This part concerns AlGaO3 (R3c). Using PBE calculations in Quantum ESPRESSO, I search for the strain along [0001] under uniaxial stress at which its volume per atom is 9.315 Å³, give or take 0.010 Å³. I have set up calculations at -3, -2, -1 and 0 % only. Settings between these values are not possible.

My first calculation was at 0 %. The result is 9.401 Å³.

The value so far was too high. Since stretching a crystal usually gives it more volume, I moved to -1 %, on the side this points to, and obtained 9.344 Å³.

I kept going in the same direction, to -2 %, since the last step was not large enough. This gave 9.289 Å³.

The search stops here without success. Between the neighbouring settings -2 % and -1 %, the result passes the target of 9.315 Å³, but neither of them comes within the tolerance. Of the two, -2 % is closer, giving 9.289 Å³. Linear interpolation between their results puts the target at about -1.5 %.